**Finding the biaxial strain in the (0001) plane that gives Zn2HgO3 (R3) a set density**

At which biaxial strain in the (0001) plane does the density of Zn2HgO3 (R3) come to 7.587 g/cm³, within 0.020 g/cm³? We find out with PBEsol in VASP. We can run the calculation only at 0, +1.2, +2.4 and +3.6 %.

The first run, at +3.6 %, gives 7.541 g/cm³.

Our current result is too low. Because stretching a crystal usually lowers its density, we choose +2.4 % next. That run gives 7.621 g/cm³. We find no suitable setting. The target of 7.587 g/cm³ falls between the results for the neighbouring settings +2.4 % and +3.6 %. Both lie outside the tolerance. Of the two, +2.4 % comes closest with 7.621 g/cm³. Interpolating in a straight line, we estimate the target at about +2.9 %.